At which biaxial strain in the (001) plane does the volume per atom of Al9CuAgIr (P4mm) reach 15.40 Å³, within 0.02 Å³? Calculations with PBEsol in GPAW can answer this. Runs were possible at a fixed set of settings only. These were 0, +0.75, +1.5 and +2.25 %.

A first calculation at 0 % gives 15.15 Å³. The current value is too low. Here the physics helps, since stretching a crystal usually gives it more volume. The next setting is therefore +0.75 %. It gives 15.27 Å³. A linear estimate puts the target at roughly +1.56 %. We try +1.5 %, the nearest setting, and get 15.40 Å³. The target is reached, and the search ends after three runs.